**Screening crystals that contain sodium for a target value of band gap**

This section follows a search among 10 crystals that contain sodium for a band gap of 1.22 eV, within 0.20 eV, in which the candidates are calculated one at a time with RPBE+D3 in GPAW 26.7.0. Before these calculations were made, the structures had been relaxed with a different method, PBE. What is known in advance is the mean atomic mass of each candidate, set out below.

```
candidate,structure,mean atomic mass (u)
Na2MgSn,P6_3/mmc,47
Na2InSn,P6_3/mmc,70
NaLiCO3,C2/m,15
Na2AgSn,P6_3/mmc,68
NaLi3C2O6,C2/m,14
Na3LiC2O6,Cm,16
Na2CO3,C2/m,18
Na2CdSn,P6_3/mmc,69
NaO,P-62m,19
Na2PbPN,P4/mmm,60
```

Earlier results for crystals that contain sodium show that those with a higher mean atomic mass mostly have a smaller band gap. This guides the choice among the candidates.

1. We begin with NaLiCO3, for which the calculation gives 4.50 eV.
2. The value is above the target, and the next candidate is therefore Na2PbPN, whose mean atomic mass of 60 u is higher. Its result is 0.00 eV.
3. Taking the last two results as lying on a straight line, one expects the target near a mean atomic mass of 48 u. We therefore calculate Na2MgSn, whose mean atomic mass of 47 u is the closest left, and obtain 0.00 eV.
4. To raise the result, a crystal with a lower mean atomic mass is chosen, namely Na2CO3 at 18 u, and it yields 4.17 eV.
5. Being too high, this points towards a higher mean atomic mass. The candidate NaO, with a mean atomic mass of 19 u, gives 1.98 eV.

Taken together, the results so far and the rule that guided the search place the wanted crystal at a mean atomic mass between 19 u and 47 u. None of the candidates not yet computed falls within that interval, so the search ends here without a match. The closest result was that of NaO, at 1.98 eV.